The aim is to find the biaxial strain in the (100) plane at which W4TeSe6S (Cm) has a band gap of 0.945 eV, within 0.007 eV. Each run is an optB88-vdW calculation in CP2K 2026.2. The crystal structures had been relaxed beforehand with r2SCAN+D3(BJ). Calculations are limited to -2.25, -1.5, -0.75 and 0 %.

Run 1, at 0 %: 0.852 eV. Because the first run sat at the edge of the range and its value was too low, the search can only move in one direction. -1.5 % is next and yields 0.925 eV.

A straight line through the last two runs reaches the target at about -1.91 %. The nearest available setting is -2.25 %, which gives 0.960 eV. The search ends without a match. Interpolating linearly between -2.25 % and -1.5 % puts 0.945 eV near -1.93 %, but no available setting lies there. -2.25 % comes closest, at 0.960 eV.